### Searching crystals that contain cadmium for a target maximum zone-centre phonon frequency without LO shift

The question is which of 8 crystals that contain cadmium has a maximum zone-centre phonon frequency without LO shift of 258.8 cm⁻¹, within 9.0 cm⁻¹. The maximum zone-centre phonon frequency without LO shift is calculated with r2SCAN+rVV10 in VASP 6.6.1, one candidate at a time.

The table below lists the mean nearest-neighbour distance of each candidate. These values come from earlier calculations.

| candidate | structure | mean nearest-neighbour distance (Å) |
|---|---|---|
| CdTe | zinc blende | 2.825 |
| MgCdHgSe3 | P3m1 | 2.610 |
| CdO | P4/nmm | 2.271 |
| MgCdHgS3 | P3m1 | 2.493 |
| MgCdHgTe3 | P3m1 | 2.808 |
| CdPbO2 | P4mm | 2.248 |
| CdS | NiAs type | 2.733 |
| CdSn3O4 | P4mm | 2.196 |

Earlier results for crystals that contain cadmium show a trend. Those with a larger mean nearest-neighbour distance mostly have a lower maximum zone-centre phonon frequency without LO shift. This trend guides the choice of candidates. The search starts with CdPbO2. The result is 491.8 cm⁻¹. This lies above the target. Next is MgCdHgSe3, whose mean nearest-neighbour distance is larger, at 2.610 Å. Its result is 286.7 cm⁻¹. The last two results, joined by a straight line, suggest a mean nearest-neighbour distance of about 2.659 Å. CdS is nearest among those left, at 2.733 Å. It gives 277.6 cm⁻¹. The last result is too high. A larger mean nearest-neighbour distance should help, so MgCdHgTe3 (2.808 Å) is calculated. It gives 257.5 cm⁻¹. The result is within the tolerance of the target. This crystal is the answer, found after four runs.